The question is which of 10 crystals that contain oxygen has a band gap of 1.09 eV, within 0.10 eV. The band gap is calculated with PBE+D2 in Quantum ESPRESSO 7.5, one candidate at a time. Before these calculations, the structures had been relaxed with a different method, r2SCAN.

For each candidate the mean atomic mass is already available:

```
candidate    structure  mean atomic mass (u)
In2Si2O7          C2/m                 36.16
TiRuO3             R3c                 39.39
Nb2O5           I4/mmm                 37.97
Nb2O5             Pmmn                 37.97
MgZnCdO3            Cm                 41.68
Ag2PdO2           Immm                 70.83
ZrO2          P4_2/nmc                 41.07
ScInCu2O4         C2/m                 43.86
SiGe3O8           C2/m                 31.16
Si2SbAs3O14         P3                 31.33
```

For crystals that contain oxygen, previous results suggest that the mean atomic mass and the band gap tend to move in opposite directions. So a candidate with a higher mean atomic mass is likely to have a smaller band gap.

1. I started with SiGe3O8, which gives 2.44 eV.
2. We are above the target, so I chose ScInCu2O4, which has a higher mean atomic mass (43.86 u). The calculation gives 1.19 eV.

So this crystal is the one, found after two runs.